The goal is a density of 6.35 g/cm³ for Zr2NbO6 (I4/mmm), within 0.02 g/cm³, by adjusting the biaxial strain in the (110) plane. The runs below were done with PBEsol in VASP. The set of settings is fixed at 0, +1.2, +2.4 and +3.6 %, and runs outside that set are not possible.

I started at 0 %, which gives 6.47 g/cm³. So far the result is too high, and because stretching a crystal usually lowers its density, the search moves to +1.2 %. That run gives 6.36 g/cm³. That counts as a match for the target, and the search is finished after two runs.